To find the shear strain between [001] and [100] that brings the minimum direct gap of ZrHf3O8 (Cmmm) to 3.656 eV (within 0.004 eV), I ran a series of PBE calculations with Quantum ESPRESSO 7.5. Only the following settings are available for the runs: 0, +1.8, +3.6 and +5.4 %.

At 0 % the result is 3.740 eV. Too high on the first try, and that try was already at one end of the range. So the remaining candidates all lie on one side, and the next run uses +1.8 %, giving 3.731 eV. The last step helped but fell short, so the next run goes further, to +5.4 %. The result is 3.656 eV. That meets the target within the tolerance, and the search ends here.